The band gap of crystals that contain zinc and the choice of a candidate

Calculations with PW91 in VASP 6.6.1, made for one candidate at a time, are to find which of 13 crystals that contain zinc has a band gap of 2.4 eV, within 0.1 eV.

The mean nearest-neighbour distance of every candidate is known from previous calculations and is collected in the following table.

```
candidate	structure	mean nearest-neighbour distance (Å)
ZnSe	wurtzite	2.483
ZnSe	zinc blende	2.483
Zn4Si2GeSnN8	P1	1.872
Zn3TeSeS	P3m1	2.450
Li2Zn	R3m	2.800
Zn4PtTe4Se	P4mm	2.694
ZnFeO2	P4/mmm	2.138
ZnGeN2	R3m	1.904
Ti3Zn	Cu3Au type	2.836
Zn2SiGeN4	Pc	1.863
MgZnSnO4	Imma	2.030
Zn4SnTe4Se	P4mm	2.827
ZnO	zinc blende	2.001
```

Since earlier results for crystals that contain zinc mostly pair a larger mean nearest-neighbour distance with a smaller band gap, the candidates are chosen accordingly.

1. First, MgZnSnO4 is calculated. Its band gap comes out as 0.9 eV.
2. The value falls short of the target, so the search moves to a smaller mean nearest-neighbour distance, taking Zn2SiGeN4 (1.863 Å). Its result is 2.4 eV.

With this result the search is complete after two runs, and this crystal is the one sought.